Pressure and the lattice parameter c of HfTaNb2C4 (Cmmm)

The task is to find the pressure that brings the lattice parameter c of HfTaNb2C4 (Cmmm) to 3.1819 Å. A deviation of up to 0.0008 Å is accepted. We use r2SCAN in GPAW. We can compute results at 0, 1.5, 3 and 4.5 GPa, and at no other setting.

The search begins at 0 GPa, with a result of 3.1875 Å. The current result is too high. Because pressure usually shortens the lattice parameters, the search turned to 1.5 GPa, which gave 3.1823 Å. The value falls within the tolerance. The search took two runs in all.